Among 12 crystals of space group Cmmm, the one with a shear modulus of 38.91 GPa, within 4.00 GPa, was sought by calculating one candidate after another with PET-OMAD-S in UPET 0.3.1.

The following table gathers the volume per atom of the candidates, taken from earlier calculations.

| candidate | volume per atom (Å³) |
|---|---|
| Sc4AlInN6 | 11.0 |
| Zr3VC4 | 11.7 |
| HfTiN | 13.5 |
| Sc3InN4 | 11.5 |
| TaMo3 | 15.8 |
| TiMoS4 | 18.3 |
| NbMo | 16.3 |
| TiAl3 | 15.8 |
| TaMo | 16.4 |
| VMo | 14.1 |
| YSc7N8 | 11.6 |
| Ti4Al3Si | 15.3 |

Among crystals of space group Cmmm, a larger volume per atom has mostly gone along with a lower shear modulus in earlier results, which served as a guide in this search.

The first candidate is Sc4AlInN6, whose shear modulus comes out as 140.35 GPa. To bring the value down, the search moves to a larger volume per atom and takes TaMo (16.4 Å³), which gives 61.20 GPa. From a straight line through the last two results, the target should lie at a volume per atom of about 17.9 Å³. Among the remaining crystals, TiMoS4, at 18.3 Å³, is closest and gives 38.47 GPa. That matches 38.91 GPa within the tolerance, so this crystal is the one being looked for.